## A target Young's modulus among crystals that contain zinc

The aim is a Young's modulus of 42.91 GPa, within 3.00 GPa, among 11 crystals that contain zinc. Each candidate gets its own PET-OMat-S calculation in UPET 0.3.1.

Earlier calculations already give the volume per atom of every candidate, listed below.

| candidate | structure | volume per atom (Å³) |
|---|---|---|
| ZnBe3SeS3 | R3m | 16.6 |
| ZnCdBi4 | F222 | 33.9 |
| ZnCd2WN4 | Pc | 14.7 |
| ZnCd2NiF8 | Immm | 13.9 |
| ZnCd6HgSe8 | P1 | 29.2 |
| Mg3Zn3Se4S2 | Pmn2_1 | 24.0 |
| ZnCdSeS | P3m1 | 24.9 |
| ZnCd7Te8 | P3m1 | 35.5 |
| Zn4CdO5 | I-4m2 | 13.2 |
| MgZnTe2 | P-4m2 | 32.0 |
| VMnZn | Ama2 | 13.2 |

For crystals that contain zinc, past results show a larger volume per atom usually together with a lower Young's modulus. Candidates are picked accordingly.

First candidate: ZnBe3SeS3, with a Young's modulus of 126.13 GPa. The result lies above the target, so the search moves to a larger volume per atom. ZnCd7Te8, at 35.5 Å³, gives 35.35 GPa. The linear estimate from the last two results is a volume per atom of about 33.9 Å³. Of the crystals left, ZnCdBi4, at 33.9 Å³, is nearest, and it gives 20.96 GPa. The result for ZnCdBi4 moved away from the target, against the rule of thumb, so volume per atom is not all that counts. The search goes on. With the value too low, ZnCd6HgSe8 comes next for its smaller volume per atom of 29.2 Å³, and it gives 43.29 GPa. Found it. This crystal meets the tolerance after four runs.